## Adjusting pressure to reach a set change in volume per atom for FeSi (P2_13)

Objective: a change in volume per atom of -2.8 % ± 0.1 % for FeSi (P2_13), reached by adjusting the pressure. Method: MACE-MPA-0, run in MACE. No settings other than 2, 4, 6 and 8 GPa can be run.

The first run, at 2 GPa, gives -1.0 %. Setting 4 GPa was chosen next. The first run, at the end of the available range, had given a value above the target, which leaves only settings on one side. The run with 4 GPa gives -2.0 %.

Fitting a straight line to the last two results puts the target near 5.6 GPa. A run at 6 GPa, the nearest available setting, yields -2.9 %. The search ends here, since the result is close enough to the target. Total: three runs.